Using MACE-MPA-0 in MACE 0.3.16, I went through 10 crystals that contain tin one at a time to find one with a maximum zone-centre phonon frequency without LO shift of 450.8 cm⁻¹, allowing 20.0 cm⁻¹.

The mean nearest-neighbour distance of each candidate was already known from earlier calculations:

\begin{tabular}{lrr}
\hline
candidate & structure & mean nearest-neighbour distance (Å) \\
\hline
MnSnPN & P3m1 & 2.06 \\
Hf5SnN8 & R-3m & 2.11 \\
Ba2TiSnO6 & P4mm & 2.16 \\
Hf3Sn3N8 & Imm2 & 2.11 \\
CuAg2Sn & Pm & 2.84 \\
Ni3Cu3Sn2 & Pmm2 & 2.60 \\
HfSn3Se2S6 & Cm & 2.60 \\
GeSnPb5C5 & Cm & 2.30 \\
Ni3Ag3Sn2 & Pmm2 & 2.75 \\
SiSnSe4 & Fmm2 & 2.39 \\
\hline
\end{tabular}

I relied on a trend seen in earlier results for crystals that contain tin: a larger mean nearest-neighbour distance mostly came with a lower maximum zone-centre phonon frequency without LO shift. I started with Ni3Cu3Sn2, which gave 215.8 cm⁻¹. The result fell short, so the next pick was GeSnPb5C5, which has a smaller mean nearest-neighbour distance (2.30 Å). That gave 461.8 cm⁻¹. The result was within the tolerance, so the search among the crystals ended here after two runs.